Question: which of 11 crystals that contain scandium reaches an effective electron mass of 0.60 mₑ, within 0.04 mₑ? Candidates are taken one by one and calculated with rev-vdW-DF2 in VASP 6.6.1. Here are the band gaps of all candidates, taken from earlier calculations.

```
candidate    structure  band gap (eV)
Sc2Ge2O5         P-3m1          1.008
ScGe2SbS5         P3m1          0.773
ScSbTeSe2         P2/m          0.320
LaScO3            P2/m          2.784
Sc4GeTe7         P-3m1          0.393
Sc2Ge2S5         P-3m1          0.944
ScSb3Te2Se4         Cm          0.500
KScH2F2            R3m          3.367
ScB7N8            Cmm2          1.647
ScInH2F2           R3m          0.766
Sc2Ge2Se5        P-3m1          0.777
```

In previous results for crystals that contain scandium, the effective electron mass is mostly larger when the band gap is larger. That trend guides which candidate to try. First calculated: KScH2F2, giving 6.87 mₑ. That is above the target, so the next candidate has a smaller band gap: ScSbTeSe2, at 0.320 eV. It gives 0.39 mₑ. From the last two results, a straight line meets the target at a band gap of roughly 0.419 eV. Among those left, Sc4GeTe7 is nearest with 0.393 eV, and its result is 0.61 mₑ. Since this lies within the tolerance, the search ends with this crystal.